Target: a band gap of 3.1 eV, within 0.1 eV. The candidates are 11 crystals of three elements. Their band gap is calculated one by one with LDA in GPAW. Before these calculations, the structures had been relaxed with PBE+D3(BJ). The mean atomic mass of every candidate is already known. It is listed below.

\begin{tabular}{lrr}
\hline
candidate & structure & mean atomic mass (u) \\
\hline
TiTaSe4 & P-6m2 & 91 \\
Re3MoTe8 & Pm & 140 \\
AlB3P4 & Imm2 & 23 \\
InBiTe3 & C2/m & 141 \\
SnTeS & P3m1 & 93 \\
Sc2SeS2 & P-3m1 & 47 \\
CdSnS2 & R3m & 74 \\
LiH2N & Pccn & 6 \\
NaAlBr4 & Cmmm & 62 \\
LiAuI4 & P2\_1/c & 119 \\
CuSn3O4 & P4mm & 60 \\
\hline
\end{tabular}

Earlier results cover crystals of three elements. In them, a smaller band gap usually accompanies a higher mean atomic mass. That trend guides which candidate comes next.

A first calculation for Re3MoTe8 gives 0.0 eV.

The result is below the target. So a crystal with a lower mean atomic mass comes next: LiH2N, at 6 u. It yields 3.1 eV.

This crystal is the one sought. The search ends.